### Search over pressure for a set density in Y3Sc4InN8 (Pm)

For Y3Sc4InN8 (Pm), the question is which pressure gives a density of 5.440 g/cm³, to within 0.009 g/cm³. It is answered with PBE calculations in VASP. The choice of setting is confined to 0, 1.5, 3 and 6 GPa.

At 0 GPa, the first result is 5.390 g/cm³. The value so far is too low. Since pressure raises the density, the next setting is 3 GPa, which gives 5.482 g/cm³. From the last two runs, a linear estimate places the target at roughly 1.6 GPa. The run at 1.5 GPa, the nearest setting, yields 5.437 g/cm³. That meets the target of 5.440 g/cm³ within the tolerance, and the search stops after three runs.